The task is to find which of 9 crystals of space group P4/mbm has a maximum zone-centre phonon frequency without LO shift of 150 cm⁻¹, within 20 cm⁻¹. The maximum zone-centre phonon frequency without LO shift is calculated for one candidate at a time with MACE-MPA-0 in MACE. The mean atomic mass is already known for every candidate and is listed below.

```
candidate  mean atomic mass (u)
ScAlO3                       24
Al3Ge2                       45
NaSbO3                       39
Cs3CuF5                      62
Zn3Ge2                       68
MnCr2B2                      36
Ga3Ge2                       71
Nb2MnB2                      52
Y3Ag2                        96
```

Among crystals of space group P4/mbm, a higher mean atomic mass has in earlier results mostly gone with a lower maximum zone-centre phonon frequency without LO shift, and the selection is made accordingly.

Starting with NaSbO3, the result was 749 cm⁻¹.

As the value is too high, the search moved to a higher mean atomic mass, choosing Y3Ag2 (96 u). The calculation gave 125 cm⁻¹.

As the value is too low, the search moved to a lower mean atomic mass, choosing Ga3Ge2 (71 u). The calculation gave 158 cm⁻¹.

The result matches the target of 150 cm⁻¹, so this is the crystal that was looked for. The search took three runs.